Which biaxial strain in the (0001) plane gives MoSnSe2S2 (P3m1) a density of 5.90 g/cm³, within 0.01 g/cm³? Calculations with LDA, carried out in CP2K 2026.2, settle this. The accessible settings are limited to -0.8, 0, +0.8 and +1.6 %.

At −0.8 %, the first calculation gives 6.01 g/cm³. The value so far is too high. It is known that stretching a crystal usually lowers its density. The next run therefore uses +0.8 %, which gives 5.94 g/cm³. Fitting a straight line through the last two runs suggests about +1.71 %. At +1.6 %, the nearest available setting, the value is 5.90 g/cm³. This meets the target of 5.90 g/cm³ within the tolerance. Three runs were needed in total.